Among 9 crystals of space group P-1, which has a formation energy of −1.2413 eV/atom? We accept a deviation of 0.0300 eV/atom. The formation energy comes from MACE-MPA-0 calculations in MACE 0.3.16, one candidate at a time.

Each candidate's volume per atom, taken from earlier calculations:

| candidate | volume per atom (Å³) |
|---|---|
| K4SnO4 | 21.2 |
| SrCdAs2O7 | 14.5 |
| YSc8InN10 | 12.0 |
| Na4SnO4 | 15.6 |
| Li4SnO4 | 10.9 |
| Li4Sc2BiSbS8 | 19.7 |
| Rb4SnO4 | 23.9 |
| ZnAl3In | 18.7 |
| TiTa2NbO8 | 11.8 |

Earlier results on crystals of space group P-1 show volume per atom and formation energy rising together in most cases. So a larger volume per atom points to a higher formation energy. The first candidate is SrCdAs2O7. Its formation energy comes out as −1.8337 eV/atom. That is too low. So we take a crystal with a larger volume per atom: Li4Sc2BiSbS8, at 19.7 Å³. It gives −1.2337 eV/atom. So this crystal is the one. The search took two runs.